Using PBE in VASP, we calculate the mean nearest-neighbour distance of 11 crystals that contain barium in sequence until one reaches 2.0783 Å within 0.0400 Å.

The mean atomic mass of each candidate is already known and listed below.

```json
[
  {"candidate": "Ba2ZnB6O12", "structure": "R-3", "mean atomic mass (u)": 28.42},
  {"candidate": "Ba2CaTeO6", "structure": "I4/m", "mean atomic mass (u)": 53.83},
  {"candidate": "Ba3HfF10", "structure": "Pmmm", "mean atomic mass (u)": 55.75},
  {"candidate": "BaTiTe2H2", "structure": "Pmm2", "mean atomic mass (u)": 73.74},
  {"candidate": "BaHf3O6", "structure": "P4/mmm", "mean atomic mass (u)": 76.88},
  {"candidate": "BaCaMn2O6", "structure": "P4/mmm", "mean atomic mass (u)": 38.33},
  {"candidate": "BaHfSiCl", "structure": "R3m", "mean atomic mass (u)": 94.84},
  {"candidate": "BaCaAl8", "structure": "C2/m", "mean atomic mass (u)": 39.33},
  {"candidate": "BaSc2Si2O8", "structure": "P-3c1", "mean atomic mass (u)": 31.65},
  {"candidate": "BaSrTi2O6", "structure": "Amm2", "mean atomic mass (u)": 41.67},
  {"candidate": "BaPd2P2", "structure": "P4/mmm", "mean atomic mass (u)": 82.42}
]
```

Guided by earlier results for crystals that contain barium, in which the mean nearest-neighbour distance is mostly larger where the mean atomic mass is higher, the search proceeds accordingly. First, BaHfSiCl is calculated, yielding 2.8474 Å. This is too high, so a crystal with a lower mean atomic mass follows: Ba3HfF10, with 55.75 u. It gives 2.3958 Å. The result exceeds the target. We turn to BaCaMn2O6, whose mean atomic mass is lower at 38.33 u, and obtain 2.0854 Å. No further candidates need to be examined, since this crystal meets the tolerance.